Matching a set minimum direct gap within a group of crystals that contain tellurium

The task is to find a crystal among 10 crystals that contain tellurium whose minimum direct gap is 1.83 eV. A deviation of 0.05 eV is allowed. We calculate one candidate after another with HSE06@PBE in GPAW 26.7.0. The structures used here come from an earlier relaxation with r2SCAN+D3(BJ).

For all candidates, the mean atomic mass is known in advance. It is listed below.

| candidate | structure | mean atomic mass (u) |
|---|---|---|
| TeI | C2/m | 127.2 |
| Al2TeSe | P3m1 | 65.1 |
| W2TeSe2S | Cm | 114.2 |
| Bi3SbTeSe3S2 | Cm | 117.7 |
| BiTeCl | P6_3mc | 124.0 |
| In6Te2Se3S | Cm | 101.1 |
| AsPTe3 | C2/m | 97.7 |
| Mo2TeS3 | Cm | 69.3 |
| MoTeS | P6_3mc | 85.2 |
| Bi2Sb2Te5Se | R3m | 137.8 |

Among crystals that contain tellurium, a higher mean atomic mass mostly goes with a smaller minimum direct gap. This is known from earlier results. It guides the choice of candidates. AsPTe3 is calculated first. Its minimum direct gap is 0.85 eV. The last result is too low. We therefore try Mo2TeS3, whose mean atomic mass of 69.3 u is lower. This gives 1.82 eV. The tolerance is met. We have found the crystal we were looking for.